Locating a desired shear modulus among crystals of space group P3m1

Which of 13 crystals of space group P3m1 comes to a shear modulus of 44.88 GPa, within 2.00 GPa? Calculations with PET-OMAD-S in UPET 0.3.1, made one candidate at a time, answer this. I list below the volume per atom of the candidates, as known from earlier calculations.

| candidate | volume per atom (Å³) |
|---|---|
| Mg2Zn2Cd2Se5S | 24.93 |
| Al2BAs3 | 19.81 |
| SiSn7 | 32.71 |
| InBSb2 | 25.04 |
| Ga5InAs6 | 23.63 |
| AlWPC | 15.25 |
| Zn2Hg2SeS3 | 22.90 |
| Al2CS | 15.35 |
| CaGaGeH | 16.93 |
| Zr2VCN2 | 10.86 |
| Zn3CdTeS3 | 22.68 |
| AlGa3In2N6 | 12.57 |
| AlWAsC | 16.06 |

Among crystals of space group P3m1, a larger volume per atom has mostly gone with a lower shear modulus in earlier results. This guided the choice of candidates. I began with AlWAsC, which gave 24.30 GPa. With the result too low, a smaller volume per atom was called for, and AlGa3In2N6 (12.57 Å³) came next, giving 76.50 GPa. From the last two results, a linear estimate pointed to a volume per atom of about 14.68 Å³. Among the remaining candidates, AlWPC was closest, with 15.25 Å³, and its result was 43.91 GPa. Its value matches the target of 44.88 GPa within the tolerance, so this is the crystal I was looking for.